Which of 12 crystals that contain lanthanum has an elastic constant C13 of 31 GPa, within 3 GPa? We calculate the elastic constant C13 for one candidate at a time with PBEsol in the unnamed plane-wave code. Earlier calculations give the formation energy of each candidate, as listed below.

```
candidate    structure  formation energy (eV/atom)
Ba2LaRuO6          R-3                       -2.46
LaCd2Ru2B       P4/mmm                       -0.14
LaAuSi          P6_3mc                       -0.88
KLaZrO4         P4/nmm                       -3.10
Sr2LaRuO6          R-3                       -2.43
LaMg7           P4/mmm                       -0.03
La2TiPbO6          R-3                       -2.85
La4FeRu3Si4      I-42m                       -0.75
ThLaAg4         P6/mmm                       -0.21
LaAg2           P6/mmm                       -0.27
LaRuC           P4/nmm                       -0.05
LaTaSiGeO8       I-4m2                       -2.64
```

Earlier results for crystals that contain lanthanum show that those with a higher formation energy mostly have a lower elastic constant C13, which helps guide the choice here.

1. The first candidate is LaCd2Ru2B, with an elastic constant C13 of 91 GPa.
2. The last result is too high, which points to a crystal with a higher formation energy. For LaMg7, with -0.03 eV/atom, we get 29 GPa.

That makes it the crystal the search was after, and it ends after two runs.